Locating a crystal with a specified elastic constant C44 among crystals of space group P3m1 that contain silicon

Which of the 11 crystals of space group P3m1 that contain silicon has an elastic constant C44 of 89.8 GPa, to within 6.0 GPa? The elastic constant C44 is calculated for one candidate at a time with PBEsol in the unnamed code.

The formation energy of each candidate is known from earlier calculations and is listed below.

| candidate | formation energy (eV/atom) |
|---|---|
| HfNbSi | −0.174 |
| Si7SnC8 | −0.068 |
| WSiN2 | −0.705 |
| V3WSi2C2 | −0.485 |
| NbWSi2C4 | 0.127 |
| TaWSiC | −0.208 |
| TiNb2SiC4 | 0.014 |
| Si3Sn | 0.142 |
| Mg4Si3SnN8 | −0.774 |
| HfWSi | 0.019 |
| Si2Ge3C | 0.399 |

The search draws on a trend seen in earlier results for crystals of space group P3m1 that contain silicon, where a higher formation energy mostly comes with a lower elastic constant C44.

The search starts with V3WSi2C2. Its elastic constant C44 comes out at 198.3 GPa. As the value exceeds the target, a crystal with a higher formation energy is chosen next. This is Si3Sn, at 0.142 eV/atom, and the result is 35.4 GPa. Drawing a straight line through the two most recent results points to a formation energy near −0.067 eV/atom. We therefore try Si7SnC8 (−0.068 eV/atom) and obtain 131.8 GPa. From the last two results, a linear estimate places the target at about 0.023 eV/atom in formation energy. Among those left, HfWSi is nearest, with 0.019 eV/atom, and returns 87.5 GPa. This crystal meets the target of 89.8 GPa, which concludes the search after four runs.